Among 16 crystals that contain nickel, we look for one with a maximum zone-centre phonon frequency without LO shift within 10.00 cm⁻¹ of 405.16 cm⁻¹. Calculations with HSE06 in the unnamed plane-wave code are run for one candidate at a time. From earlier calculations we know the volume per atom of each candidate. These values are collected below.

```
candidate   structure  volume per atom (Å³)
Ti2NiW         P4/mmm                 14.68
NiPd3Si8        Pm-3m                 15.17
GaNi5P         P4/mmm                 11.23
Ni4Mo            I4/m                 11.24
Al4CoNi2Rh       Pmmm                 12.00
Nb2NiSi2         Immm                 14.01
Ti5Ni3         P4/mmm                 14.23
SrNiGe3          I4mm                 18.90
Zr2Ni          I4/mcm                 18.28
Ni3Sn4           C2/m                 17.58
Hf2Ni          I4/mcm                 17.98
Al4Ni3Ag         Cmmm                 12.83
NiIrSi2        Pmc2_1                 12.98
Nb2Al3Ni     P6_3/mmc                 14.70
NiCuPd4Sn2       Pmmm                 15.13
NiGe             Pnma                 13.17
```

In crystals that contain nickel, as earlier results show, the maximum zone-centre phonon frequency without LO shift is mostly lower where the volume per atom is larger. This points to which candidate to take.

1. First, SrNiGe3 is calculated. The result is 234.33 cm⁻¹.
2. Since the value is too low, we choose NiCuPd4Sn2, whose volume per atom is smaller, at 15.13 Å³. Its result is 215.00 cm⁻¹.
3. For NiCuPd4Sn2, the value went the wrong way, contrary to the rule of thumb. The volume per atom clearly does not decide everything, and we go on. Since the value is too low, we choose GaNi5P, whose volume per atom is smaller, at 11.23 Å³. Its result is 404.32 cm⁻¹.

Its value matches the target of 405.16 cm⁻¹ within the tolerance, and the search stops after three runs.